The search concerns 14 crystals that contain titanium, and the goal is a maximum zone-centre phonon frequency without LO shift of 293.2 cm⁻¹, within 20.0 cm⁻¹. With PBEsol in VASP 6.6.1, the candidates are calculated one at a time. As a starting point, the mean nearest-neighbour distance of each candidate is taken from earlier calculations and shown in the table.

```
candidate	mean nearest-neighbour distance (Å)
TiZnGaIr (F-43m)	2.6412
TiIr (Pmma)	2.6527
HfTi2GeO8 (Pmm2)	1.9334
ZrTiC (R3m)	2.1678
HfTiSe4 (P2_1/m)	2.6062
TiAl3Ni4 (Im-3m)	2.5051
Ti2NiRh (P4/mmm)	2.5950
Hf3TiO8 (I-42m)	1.9702
Ti2Co (antifluorite)	2.4738
Ti3CN2 (Cmmm)	2.1119
TiNi2Pt (Heusler)	2.5429
Ti2InC (P6_3/mmc)	2.3302
TiH (P4_2/mmc)	1.8494
HfTi2VN4 (Pmm2)	2.1072
```

Previous results for crystals that contain titanium indicate that a larger mean nearest-neighbour distance mostly comes with a lower maximum zone-centre phonon frequency without LO shift. Candidates are chosen with this in mind. The first candidate is TiIr, whose maximum zone-centre phonon frequency without LO shift comes out at 268.9 cm⁻¹. This is too low, so a crystal with a smaller mean nearest-neighbour distance comes next: TiZnGaIr, with 2.6412 Å. It gives 255.5 cm⁻¹. Here the rule of thumb fails, as the value for TiZnGaIr has moved away from the target. Other factors besides the mean nearest-neighbour distance must play a part, and further candidates are needed. With the last value too low, HfTiSe4 is taken next, as its mean nearest-neighbour distance (2.6062 Å) is smaller. The calculation yields 269.6 cm⁻¹. Being too low, the value points to a smaller mean nearest-neighbour distance. Accordingly, Ti2NiRh (2.5950 Å) is calculated next, giving 303.5 cm⁻¹. That matches the target of 293.2 cm⁻¹ within the tolerance, so this is the crystal that was looked for.